Goal: a Debye temperature of 182.8 K, within 9.0 K, among 9 crystals of space group Cc. Candidates are calculated singly with PET-OMAD-S in UPET 0.3.1. Earlier calculations give the mean nearest-neighbour distance of each candidate:

```
candidate    mean nearest-neighbour distance (Å)
CuGe2As3                                   2.365
ZnBeCdTe3                                  2.530
Al2S3                                      2.226
Ga2S3                                      2.249
Cu2HgPbSeS3                                2.350
Al3As2P                                    2.400
In2S3                                      2.459
Sr2Hf2Pb2Bi                                3.012
ZnCd3HgSe5                                 2.539
```

For crystals of space group Cc, earlier results link mean nearest-neighbour distance and Debye temperature: where the mean nearest-neighbour distance is larger, the Debye temperature is mostly lower. This trend guides the choice. Starting with Al2S3, the Debye temperature comes out as 399.9 K. This is too high, so the next candidate has a larger mean nearest-neighbour distance: ZnBeCdTe3, at 2.530 Å. It gives 215.1 K. A straight line through the last two points reaches the target at a mean nearest-neighbour distance near 2.583 Å. Closest among the rest is ZnCd3HgSe5, with 2.539 Å, giving 186.1 K. This is the crystal sought. It was found after three runs.